Calculations with MACE-MPA-0 in MACE are used, one candidate at a time, to find which of 10 crystals of space group P-3m1 has a Debye temperature of 454.0 K to within 20.0 K. Listed below is the mean atomic mass of each candidate, which is already known.

```
candidate,mean atomic mass (u)
NiAu2PdSn4,129.2
Zr2AlRu3,85.4
MgBe2As2,38.4
BaSrMg4Bi4,115.8
VWN2,65.7
NbMoN2,54.2
Al3Co,35.0
CrMo3C2N2,49.0
Y2PTe2Se,90.5
Hf2TiC2N,73.8
```

Among crystals of space group P-3m1, a higher mean atomic mass has mostly gone with a lower Debye temperature in earlier results, and the choice of candidates follows this. A first calculation for VWN2 yields 591.0 K. With the value too high, Y2PTe2Se follows, having a higher mean atomic mass of 90.5 u. It gives 241.8 K. Linear estimation from the last two results gives a mean atomic mass of about 75.4 u. Of the remaining crystals, Hf2TiC2N, at 73.8 u, lies nearest, and it yields 601.6 K. The last two results, joined by a straight line, point to a mean atomic mass of about 80.7 u. With 85.4 u, Zr2AlRu3 comes closest of the remaining candidates. Its result is 444.9 K. Here the tolerance is met, and this crystal is the one that was looked for.